Search for the share of Te replaced by Se that brings the effective hole mass of Mo4Te5S3 (Pm) to 1.01 mₑ, within 0.03 mₑ. The values are calculated with GLLB-SC in GPAW 26.7.0. A relaxation with rev-vdW-DF2 preceded these calculations. Runs can be made only at 0, 20, 60, 80 and 100 %. Settings in between cannot be run.

A first calculation at 60 % yields 1.22 mₑ. A second run is needed to find the direction, since the value is too high. At 0 % it gives 1.73 mₑ.

The last two runs define a straight line. It hits the target near 85 %. The run at 80 %, the nearest setting, gives 1.15 mₑ. Draw a straight line through the last two results. It meets the target at roughly 99 %. Next run: 100 %, giving 1.03 mₑ. This lies within the tolerance. The search ends.